**Matching a required minimum direct gap within crystals that contain boron**

Among 11 crystals that contain boron, a minimum direct gap of 0.729 eV, within 0.060 eV, is sought. Each candidate is calculated in turn with PBE+D3(BJ) in Quantum ESPRESSO 7.5.

Values of the volume per atom, taken from earlier calculations, are listed for all candidates.

```
candidate  structure  volume per atom (Å³)
GaBSbP           R3m                  19.0
AlBN2          P-3m1                  12.3
InB3P2N2        Imm2                  14.2
AlB5As6        P-62m                  18.7
B2AsN           Cmm2                  13.8
AlB3PN3         P3m1                   8.3
GaB3P2N2        Imm2                  14.2
Al2GaBN4       P-6m2                  12.0
AlB7P8          Imm2                  16.0
GaBP2            R3m                  15.6
AlB3P2N2        Imm2                  14.0
```

For crystals that contain boron, earlier results link a larger volume per atom to a smaller minimum direct gap in most cases. The choice follows this rule.

First candidate: AlB3P2N2. Its minimum direct gap comes out as 1.682 eV. The value lies above the target, so AlB5As6 is chosen for its larger volume per atom, 18.7 Å³. It yields 0.469 eV. The result lies below the target, so AlB7P8 is tried next, as its volume per atom is smaller (16.0 Å³). It gives 0.759 eV. That is close enough to the target, and this crystal is the one looked for.